Which of 12 crystals of three elements has a band gap of 1.42 eV, within 0.10 eV? I calculate the band gap with PBEsol in VASP, one candidate at a time.

The table gives the formation energy of each candidate, taken from earlier calculations.

\begin{tabular}{lrr}
\hline
candidate & structure & formation energy (eV/atom) \\
\hline
Ta2MoB6 & R-3m & -0.577 \\
KAlF4 & Cmmm & -3.276 \\
Hf3SnO8 & P2 & -3.165 \\
HfVS4 & Cmmm & -1.075 \\
Hf3Si3N8 & Imm2 & -1.237 \\
ZnSiO3 & R-3c & -1.988 \\
TiPtSi & half-Heusler & -0.989 \\
CoPt2Si6 & Immm & -0.555 \\
AlAgS2 & P-4m2 & -0.728 \\
GaAlN2 & C2 & -0.886 \\
In2CuAu & P3m1 & 0.084 \\
AlInSe3 & R3c & -0.622 \\
\hline
\end{tabular}

The choice follows what earlier results show for crystals of three elements, namely that the band gap tends to fall as the formation energy rises. The search begins with TiPtSi. Its band gap is 0.90 eV. Too low, so I move to a lower formation energy and pick HfVS4 (-1.075 eV/atom). The result is 0.00 eV. With HfVS4 the result went the wrong way, which shows that the formation energy is not the only factor. I carry on. Since the value fell short of the target, ZnSiO3 was chosen for its lower formation energy of -1.988 eV/atom. Its result was 2.40 eV. The straight line through the last two results crosses the target at a formation energy near -1.615 eV/atom. The nearest candidate still open is Hf3Si3N8, with -1.237 eV/atom, and its result is 1.43 eV. The result lies within the tolerance, so this crystal is the one sought.